**Identifying which of the crystals that contain silver meets a set shear modulus**

This search looked for a crystal among 9 crystals that contain silver whose shear modulus was 9.5 GPa to within 0.8 GPa. Each candidate was calculated separately with PET-OMat-S+D3(BJ) in UPET. For each candidate, formation energy was available from earlier calculations and is shown here.

```
candidate  structure  formation energy (eV/atom)
LiAgB2S4         I-4                      −0.643
Ag2BiPS4        C2/m                      −0.163
LiAgCl2          R3m                      −1.302
GaAgBr4         C2/m                      −0.832
YAgTeS          Pmm2                      −1.116
ScAgBr4         P2/m                      −1.481
ScAgI4          P2/m                      −1.173
ZnAgPS4          I-4                      −0.441
ScAgCl4         P2/m                      −1.778
```

For crystals that contain silver, earlier results indicated that shear modulus mostly rose with formation energy, with a higher formation energy giving a higher shear modulus. Candidates were chosen accordingly. The search began with Ag2BiPS4, whose shear modulus came out as 22.5 GPa. Since the last result exceeded the target, GaAgBr4 was tried next, as its formation energy of −0.832 eV/atom was lower. It gave 9.1 GPa. This crystal met the tolerance, and the search ended with it. In total, two runs were made.